Goal: find the thickness of a film with (11-20) faces at which the ionisation energy of In2AsP (P3m1) equals 5.121 eV to within 0.010 eV. Method: PBE calculations in VASP. For this question, the set of allowed settings is fixed: 4.3, 6.4, 8.6 and 10.7 Å.

The first setting tried is 8.6 Å, which gives 5.226 eV. Too high. A single run does not say which way to change the setting, so the next run is at 4.3 Å. It gives 5.427 eV. That step was in the wrong direction. A run at 10.7 Å, on the other side, gives 5.128 eV. The result meets the target of 5.121 eV within the tolerance. The search stops here.